I search for the biaxial strain in the (001) plane at which the mean nearest-neighbour distance of HfN (rock salt) comes to 2.225 Å, accepting a deviation of 0.001 Å. Each run is a PBEsol calculation in Quantum ESPRESSO 7.5. Only the following settings can be computed: 0, +1, +2 and +3 %.

At 0 % I obtain 2.248 Å.
Starting from the extreme setting gave a value that is too high, so I move inward to +2 %. The result is 2.232 Å.
A straight line through the last two runs reaches the target at about +2.9 %. The nearest available setting is +3 %, which gives 2.225 Å.
With this I have met the target of 2.225 Å after three runs.